At what strain along [0001] under uniaxial stress does the transverse strain of Al3SbAs2 (P3m1) come to -0.301 %, within 0.030 %? Calculations with PET-MAD-S 1.6 in UPET 0.3.1 answer this. The computed data cover only the settings -1.5, -0.75, +0.75 and +1.5 %.

A first calculation at +0.75 % yields -0.154 %. The result is too high, and because a crystal that is stretched in one direction usually shrinks across it, the correction points toward +1.5 %. The run there gives -0.305 %. This meets the target within the tolerance and concludes the search.